At which biaxial strain in the (10-10) plane does the mean nearest-neighbour distance of AuPd (R-3m) come to 2.806 Å? The tolerance is 0.001 Å. Runs are done with PBEsol in GPAW. The choice is limited to 0, +0.75, +1.5 and +2.25 %. Runs at other settings are not possible.

Starting point: +0.75 %. Result: 2.817 Å. This is too high. One run does not show which way to go, so a second run is made at 0 %. It gives 2.818 Å. The change was in the wrong direction. A run at +1.5 %, on the other side, gives 2.806 Å. This is close enough. The search is complete after three runs.